Which strain along [111] under uniaxial stress gives BaTiO3 (cubic perovskite) a minimum direct gap of 2.742 eV within 0.010 eV? Calculations with HSE03 in the unnamed plane-wave code answer this. Structure relaxation had been done beforehand with PBEsol. Runs are restricted to -3.6, -2.4, -1.2 and 0 %, with no intermediate settings possible.

Starting from 0 % gives 3.038 eV. Too high a value from the first run, made at the outermost setting, leaves one side to search. Running −2.4 % next yields 2.847 eV. A linear estimate from the last two points gives about −3.7 %. The closest setting available, −3.6 %, gives 2.743 eV. This is within the tolerance, so the search ends after three runs.

The runs, in the order in which they were made:

```
strain (%)  minimum direct gap (eV)
0                             3.038
−2.4                          2.847
−3.6                          2.743
```